### Searching crystals that contain palladium for a chosen maximum atomic spin moment

Using PBE in Quantum ESPRESSO, we calculate the maximum atomic spin moment of 10 crystals that contain palladium one at a time until one reaches 3.358 μB, within 0.100 μB.

Each candidate's density of states near the Fermi level is known from earlier calculations. These values are shown below.

| candidate | structure | DOS within 0.2 eV of the Fermi level (states/eV per atom) |
|---|---|---|
| FeCoPd2 | F-43m | 1.03 |
| MnCoPd2 | Cm | 0.76 |
| MnPdSb | half-Heusler | 0.31 |
| Ni3Pd2 | Immm | 1.64 |
| CoNiPd2 | Pmm2 | 1.13 |
| FePdIr6 | P4/mmm | 1.33 |
| MnCoCuPd | Pmm2 | 0.80 |
| Fe2Ni3Pd2Ru | Pmm2 | 1.01 |
| Ni2Pd | Immm | 1.68 |
| Mn2Ag3Pd3 | I4mm | 0.34 |

Among crystals that contain palladium, a higher density of states near the Fermi level has mostly gone together with a smaller maximum atomic spin moment in earlier results, and the search makes use of this. Starting with Fe2Ni3Pd2Ru, we obtain a maximum atomic spin moment of 3.088 μB. As the value is too low, the next candidate should have a lower density of states near the Fermi level. For MnCoPd2, with 0.76 states/eV per atom, the calculation gives 3.650 μB. The last two results, joined by a straight line, point to a density of states near the Fermi level of about 0.89 states/eV per atom. We take MnCoCuPd, whose density of states near the Fermi level of 0.80 states/eV per atom is closest, and obtain 3.506 μB. After three runs, the search closes without finding the crystal it was looking for. Judging from the results and the guiding rule, that crystal should have a density of states near the Fermi level somewhere between 0.80 states/eV per atom and 1.01 states/eV per atom, yet no remaining candidate lies in this interval. The nearest value obtained was 3.506 μB, for MnCoCuPd.